Selecting one of the crystals that contain sulfur by its band gap

The question is which of 13 crystals that contain sulfur has a band gap of 3.084 eV, within 0.050 eV. I calculate the band gap with PBE0@PBE in GPAW, one candidate at a time. The crystal structures were relaxed beforehand with PBEsol.

The mean atomic mass is already known for every candidate and is listed below.

| candidate | mean atomic mass (u) |
|---|---|
| Pb4TeSe2S (C2/m) | 143 |
| SICl (R-3) | 65 |
| LaSF (P4/nmm) | 63 |
| KYHf2S6 (Amm2) | 68 |
| MgZn3Se2S2 (P3m1) | 55 |
| LiAg3S2 (Ibam) | 66 |
| Zn8TeSeS6 (Cm) | 58 |
| HfSn3S8 (R-3m) | 66 |
| AlInS3 (P6_3/mmc) | 48 |
| Na3PS4 (I-43m) | 29 |
| LiIn2AgS4 (I-4) | 59 |
| Zn2CdS3 (P3m1) | 57 |
| SiSnSe2S2 (P1) | 61 |

Earlier results for crystals that contain sulfur show that those with a higher mean atomic mass mostly have a smaller band gap. This relation guides the choice among the candidates.

Starting with SiSnSe2S2, I obtain a band gap of 3.328 eV.

That is too high, so the next candidate should have a higher mean atomic mass. I chose KYHf2S6, whose mean atomic mass is 68 u. It gives 2.305 eV.

Linear estimate from the last two results: a mean atomic mass of about 63 u. Nearest remaining candidate: LaSF, with 63 u. Result: 3.165 eV.

The value lies above the target, which points to a higher mean atomic mass. The next candidate is LiAg3S2, with 66 u, and it yields 3.076 eV.

The result meets the target value 3.084 eV, so this is the crystal I was looking for.